Screening crystals that contain selenium for a target band gap

Task: among 13 crystals that contain selenium, locate one whose band gap lies within 0.1 eV of 1.8 eV. Each candidate gets its own MGGAC calculation in VASP. The structures come from an earlier relaxation with r2SCAN, a different method from the one used here. The mean atomic mass is already known for every candidate:

```
candidate	structure	mean atomic mass (u)
BeCd2Se3	P3m1	78.46
Hg2Pb2Te3Se	Fmm2	159.67
Cd5Se4S	R3m	91.00
Pd3Se2	R32	95.44
Zn2AlAgSe2S2	Fmm2	60.96
Al2Au2SeS3	C2	77.88
PtSnSe4	P2/m	104.95
TlAgSe	Pnma	130.41
Bi2Se3	R-3m	130.97
Zn2AlAgSe4	I-42m	72.69
Na2Al2SeS3	C2	34.39
Pb3Te2Se	I4/mmm	159.30
Mg2GeSnSe6	R3	71.38
```

Among crystals that contain selenium, a higher mean atomic mass mostly goes with a smaller band gap, according to earlier results. The search uses this to pick candidates.

The calculation for BeCd2Se3, our first pick, gives 2.1 eV.

Since the value is too high, we try Cd5Se4S, which has a higher mean atomic mass (91.00 u). Result: 1.8 eV.

This is the crystal we want, and the search ends.